Screening crystals that contain selenium for a target isotopically pure lattice thermal conductivity at 300 K

Which of 9 crystals that contain selenium has an isotopically pure lattice thermal conductivity at 300 K of 5 W/(m K), within 1 W/(m K)? The isotopically pure lattice thermal conductivity at 300 K is calculated with PBEsol in Quantum ESPRESSO, one candidate at a time. Previous calculations provide the Debye temperature for each candidate, shown in the table.

```json
[
  {"candidate": "La2Se3 (P-3m1)", "elastic Debye temperature (K)": 180.84},
  {"candidate": "MgSe (NiAs type)", "elastic Debye temperature (K)": 350.75},
  {"candidate": "Li8Se3S (Pm-3m)", "elastic Debye temperature (K)": 418.21},
  {"candidate": "Mg3ZnSe4 (P-43m)", "elastic Debye temperature (K)": 244.22},
  {"candidate": "La2SeO2 (P-3m1)", "elastic Debye temperature (K)": 344.53},
  {"candidate": "Rb2Se (antifluorite)", "elastic Debye temperature (K)": 139.70},
  {"candidate": "MgCdSe2 (R-3m)", "elastic Debye temperature (K)": 300.45},
  {"candidate": "Li8SeS3 (Pm-3m)", "elastic Debye temperature (K)": 517.50},
  {"candidate": "LiGeBSe4 (I-4)", "elastic Debye temperature (K)": 235.68}
]
```

Earlier results for crystals that contain selenium show that those with a higher Debye temperature mostly have a higher isotopically pure lattice thermal conductivity at 300 K. This guides the choice of candidates.

1. First run: La2SeO2, giving 11 W/(m K).
2. Above the target. Next is La2Se3, whose Debye temperature is lower at 180.84 K, with a result of 1 W/(m K).
3. Linear estimate: Debye temperature ≈ 246.32 K. Closest remaining candidate: Mg3ZnSe4, at 244.22 K. Result: 13 W/(m K).
4. A straight line through the last two results puts the target at a Debye temperature of about 201.97 K. Nearest among the rest is LiGeBSe4 (235.68 K), which gives 5 W/(m K).

That is the crystal sought. Search complete after four runs.